### Identifying, among crystals of space group Cm, a crystal with the required minimum direct gap

Calculations with VASP, using r2SCAN+rVV10, are performed candidate by candidate in order to find which of 9 crystals of space group Cm has a minimum direct gap of 0.257 eV, within 0.050 eV. Structural relaxation had been carried out in advance with PBE+D3(BJ). For each candidate, the mean atomic mass is available beforehand, as shown below.

| candidate | mean atomic mass (u) |
|---|---|
| Bi5SbTe8Se | 151.1 |
| InBi2SbTe3Se3 | 127.4 |
| Al3Se2S | 45.2 |
| Hf2SeS3 | 88.7 |
| In4Se3S | 91.0 |
| Ga3Se2S | 66.5 |
| Sb2As2Te3Se3 | 101.3 |
| BiSb3S6 | 76.7 |
| In3Se2S | 89.1 |

Among crystals of space group Cm, a higher mean atomic mass has generally gone together with a smaller minimum direct gap in earlier results. The search makes use of this.

The calculation for InBi2SbTe3Se3, the first candidate, yields 0.458 eV. The next candidate, Bi5SbTe8Se, has a higher mean atomic mass, namely 151.1 u, since the last result was too high. Its value is 0.238 eV. The result agrees with the target of 0.257 eV to within the tolerance, so this crystal is the one required.